Which of 9 films that contain gallium has an electron affinity within 0.050 eV of 3.699 eV? Candidates are calculated one by one with r2SCAN in VASP 6.6.1.

Earlier calculations provide the band gap of all candidates. They are collected in the table below.

```
candidate	crystal structure	film	band gap (eV)
Al3GaBiAs3(11-20)	R3m	6.2 Å	0.3
Al3Ga2Sb5(11-20)	R3m	6.5 Å	0.3
GaCuS2(110)	I-42d	9.4 Å	1.8
Ga3AsN2(010)	Cmc2_1	8.9 Å	1.5
AlGa4As5(010)	Cm	4.0 Å	2.0
Al2GaAsP2(010)	Imm2	9.8 Å	1.2
Ga2In3As5(11-20)	R3m	4.2 Å	1.8
AlGaAsP(11-20)	P3m1	7.9 Å	2.0
GaIn4As5(11-20)	R3m	6.4 Å	0.7
```

The candidates are films that contain gallium. For such films that contain gallium, earlier results link a larger band gap with a smaller electron affinity in most cases. The choice relies on this link.

The first calculation, for Al3GaBiAs3(11-20), yields an electron affinity of 4.813 eV. The result is too high, so the next candidate has a larger band gap: GaCuS2(110), at 1.8 eV. It gives 3.739 eV. With this result the target of 3.699 eV is met, and the search stops after two runs.